Finding the pressure that gives Ta2Se5 (Cmmm) a wanted lattice parameter a

Here we search for the pressure that gives Ta2Se5 (Cmmm) a lattice parameter a of 5.1555 Å, within 0.0020 Å, using PBE in VASP 6.6.1. Only the settings 0, 0.5, 1, 1.5 and 2 GPa are available for runs.

At 0 GPa, the first result is 5.1655 Å. The value is too high. Since pressure usually shortens the lattice parameters, the next setting to try is 1 GPa, which gives 5.1444 Å. A straight line through the last two runs reaches the target at about 0.47 GPa. The nearest available setting is 0.5 GPa, which gives 5.1546 Å. That is close enough to 5.1555 Å, so we stop.

Here are all the runs from this text, in the order they were carried out.

```
pressure (GPa),a (Å)
0,5.1655
1,5.1444
0.5,5.1546
```